Finding the biaxial strain in the (110) plane that gives TaC (rock salt) the wanted density

Using AM05 in SIESTA 5.4.2, I searched for the biaxial strain in the (110) plane at which the density of TaC (rock salt) equals 15.01 g/cm³, within a tolerance of 0.01 g/cm³. The calculations can only be carried out at -1.5, -1, -0.5 and 0 %, so the answer is limited to these settings.

The calculation at 0 %, the first of the series, gave 14.71 g/cm³. It is known that stretching a crystal usually lowers its density. As the value was too low, the next run used -0.5 %, and the result was 14.80 g/cm³.

Drawing a straight line through the last two results, one arrives at about -1.67 %. The closest setting available is -1.5 %, and it gave 15.00 g/cm³. As this is within the tolerance, no further runs were needed. The search took three runs in total.

The following table summarises each run in turn, from first to last.

| strain (%) | density (g/cm³) |
|---|---|
| 0 | 14.71 |
| -0.5 | 14.80 |
| -1.5 | 15.00 |